# Dependence of the Fermi velocity of AlRu (CsCl type) on strain along [001] under uniaxial stress

At which strain along [001] under uniaxial stress does the Fermi velocity of AlRu (CsCl type) reach 5.78 ×10⁵ m/s, within 0.01 ×10⁵ m/s? PBEsol calculations in Elk are used to find out. Crystal structures were taken from earlier r2SCAN relaxations. Runs are available only at -3.6, -2.4, -1.2 and 0 %.

A first calculation at 0 % yields 5.64 ×10⁵ m/s. The first result, obtained at the outermost setting, is under the target. All remaining settings therefore lie in one direction, and the next run, with -2.4 %, gives 5.70 ×10⁵ m/s. The change was in the right direction but too small. Going further, to -3.6 %, gives 5.77 ×10⁵ m/s. This meets the target of 5.78 ×10⁵ m/s within the allowed deviation. No further runs are needed.